Find, with PBEsol in VASP 6.6.1, the pressure that gives LuYAl2O6 (P-3m1) a mean nearest-neighbour distance of 1.9080 Å within 0.0030 Å. Runs can be made at 0, 5, 10 and 20 GPa only.

The run at 0 GPa comes out at 1.9248 Å.

The value is too high. Since pressure usually brings the atoms closer together, the next setting is 5 GPa, which gives 1.9098 Å.

The target of 1.9080 Å is met within the tolerance, and the search stops here.